# Tuning the maximum zone-centre phonon frequency without LO shift of Al2Ru (I4/mmm) by pressure

We seek the pressure for which the maximum zone-centre phonon frequency without LO shift of Al2Ru (I4/mmm) equals 499 cm⁻¹ within 3 cm⁻¹. The calculations are done with TPSS using VASP. Only the settings 0, 5, 10, 15 and 20 GPa were available for the runs.

At 0 GPa, the calculation yields 445 cm⁻¹.

Since the first setting lies at one end of the range, a result that is too low leaves only one side open. The search moves to 10 GPa. This run gives 476 cm⁻¹.

Moving further in the same direction, we run at 20 GPa. It returns 501 cm⁻¹.

The result is within the tolerance. No further runs are needed.

The exact target of 499 cm⁻¹ would lie at roughly 19.20 GPa, by interpolation between the runs.